Using PET-OMat-S in UPET, we calculate the maximum zone-centre phonon frequency without LO shift of 11 crystals of two elements one by one until one reaches 192 cm⁻¹ within 9 cm⁻¹.

For every candidate, we know the mean atomic mass in advance, as the table shows.

| candidate | mean atomic mass (u) |
|---|---|
| MnFe3 (Pmm2) | 55.6 |
| CaBi3 (Cu3Au type) | 166.8 |
| CuW (CsCl type) | 123.7 |
| CuRh (CsCl type) | 83.2 |
| Si7Ge5 (P3m1) | 46.6 |
| Ru2P (antifluorite) | 77.7 |
| Co3Pd (P-6m2) | 70.8 |
| VPt3 (Cu3Au type) | 159.0 |
| CoCu (Pmmn) | 61.2 |
| CoCu5 (R-3m) | 62.8 |
| Ag2Se (I4/mmm) | 98.2 |

Among crystals of two elements, a higher mean atomic mass mostly goes with a lower maximum zone-centre phonon frequency without LO shift, according to earlier results. The search uses this to pick the next candidate. The first candidate is Si7Ge5, and its maximum zone-centre phonon frequency without LO shift comes out as 477 cm⁻¹. Since the value lies above the target, we choose a higher mean atomic mass and calculate VPt3 (159.0 u), which gives 174 cm⁻¹. The value falls short, so we move to CuW, with a lower mean atomic mass of 123.7 u. It returns 196 cm⁻¹. It is the crystal the search is after, so no further candidate is checked.